This search covered 12 films with (11-20) faces that contain oxygen and sought an ionisation energy of 3.5 eV, within 0.2 eV. Each candidate was calculated individually with PBE using Quantum ESPRESSO 7.5.

Earlier calculations had provided the mean nearest-neighbour distance for every candidate, as summarised in the following table.

| candidate | crystal structure | film | mean nearest-neighbour distance (Å) |
|---|---|---|---|
| KCaCO3F(11-20) | P-6m2 | 7.7 Å | 1.7809 |
| LaYO3(11-20) | P3m1 | 7.6 Å | 2.2251 |
| LaGaO3(11-20) | R-3c | 5.6 Å | 2.0217 |
| Y2Al2SeO5(11-20) | – | 11 Å, Se at the surface | 2.0086 |
| LaAuO2(11-20) | R-3m | 7.8 Å | 2.0878 |
| BaZrO2(11-20) | R3m | 5.6 Å | 2.0908 |
| ZnGeO3(11-20) | R3c | 5.1 Å | 1.8651 |
| LaCuSO(11-20) | P-6m2 | 6.0 Å | 2.1724 |
| LiTaO3(11-20) | R-3 | 10.5 Å | 1.9186 |
| MgZnCdO3(11-20) | P3m1 | 6.7 Å | 1.9635 |
| SrHfCO(11-20) | R3m | 5.2 Å | 2.2273 |
| La2SO2(11-20) | P-3m1 | 6.1 Å | 2.4436 |

Among films with (11-20) faces that contain oxygen, a larger mean nearest-neighbour distance had mostly gone with a lower ionisation energy in earlier results, and this was used to select the next candidate.

The calculation for LiTaO3(11-20), the first candidate, yielded 7.0 eV. As the result was too high, SrHfCO(11-20) followed, with a larger mean nearest-neighbour distance of 2.2273 Å. It gave 2.9 eV. A straight line through the last two results placed the target at a mean nearest-neighbour distance of about 2.1821 Å. Of the remaining candidates, LaCuSO(11-20) came closest, with 2.1724 Å, and gave 3.6 eV. This crystal was accordingly the one sought, and no further candidates were examined after three runs.